The minimum direct gap of crystals of space group Pmn2_1 that contain phosphorus: a targeted search

The target is a minimum direct gap of 2.013 eV, within 0.060 eV, among 11 crystals of space group Pmn2_1 that contain phosphorus. The minimum direct gap is obtained for one candidate at a time from HSE06@PBE calculations in GPAW 26.7.0. The crystal structures used here had previously been relaxed with PBE. For all candidates, the mean atomic mass is available beforehand. The values are as follows.

| candidate | mean atomic mass (u) |
|---|---|
| Ga2PCl | 51 |
| OsSbP | 114 |
| Li3PO4 | 14 |
| GaInP2 | 62 |
| Al2PCl | 30 |
| Al3AsP2 | 36 |
| GaInAsP | 73 |
| In2PCl | 74 |
| GaAlP2 | 40 |
| OsAsP | 99 |
| Ga2AsP | 61 |

In earlier results for crystals of space group Pmn2_1 that contain phosphorus, the mean atomic mass and the minimum direct gap mostly move in opposite directions: a higher mean atomic mass goes with a smaller minimum direct gap. This is used to select candidates.

1. The first candidate is Ga2PCl, whose minimum direct gap comes out as 0.930 eV.
2. With the value too low, Al3AsP2 is chosen next for its lower mean atomic mass of 36 u. Its result is 2.006 eV.

This identifies the crystal sought, after two runs.